The question for TiO2 (rutile) is at which share of O replaced by S its volume per atom reaches 12.08 Å³, within 0.40 Å³. We are answering it with PBEsol calculations in Quantum ESPRESSO. Runs are only possible at 0, 25, 50, 75 and 100 %.

At 100 %, the starting point, the result is 18.91 Å³. A value that is too high from the very end of the range narrows things down to one side. Our next run therefore used 75 %, and it returned 16.16 Å³. That step went the right way but not far enough, so we moved on to 25 %. It gives 12.09 Å³. With that inside the tolerance, we can stop. The search used three runs altogether.